The search described here concerns the biaxial strain in the (0001) plane at which the strain normal to the plane of In4Te2SeS (P3m1) attains −0.67 %, allowing a deviation of 0.10 %. It relies on calculations with PBE+D3(BJ), run in VASP. For this purpose, computations are limited to the values -1.5, -0.75, +0.75 and +1.5 %.

The search begins at −1.5 %, where the result is 1.09 %.
It is known that a crystal that is stretched in a plane usually gets thinner across it. As the value at this stage is too high, the search proceeds to −0.75 %, which gives 0.56 %.
A straight line through the last two runs reaches the target at about +0.99 %. The nearest available setting is +0.75 %, which gives −0.61 %.
The value falls within the accepted tolerance, which brings the search to an end after three runs.